**Determination of the strain along [100] under uniaxial stress at which Si2GeSnO8 (C2) attains a specified transverse strain**

The transverse strain of Si2GeSnO8 (C2) is to be brought to −0.28 %, within 0.04 %, by adjusting the strain along [100] under uniaxial stress. Each run is a PBE calculation in GPAW 26.7.0. Calculations are available at the following settings only: -2, -1, +1 and +2 %.

Starting at +2 %, one obtains −0.35 %.

It is known that a crystal that is stretched in one direction usually shrinks across it. With the current value too low, the appropriate next setting is therefore −1 %, giving 0.19 %.

The target lies between the results at −1 % and +2 %, so the next run is at +1 %, between them. It gives −0.16 %.

Settings +1 % and +2 %, which are neighbours, give results either side of −0.28 %, and neither lies within the tolerance, so no setting is found. The closest result is that of +2 %, namely −0.35 %. A straight-line estimate puts the target at about +1.6 %.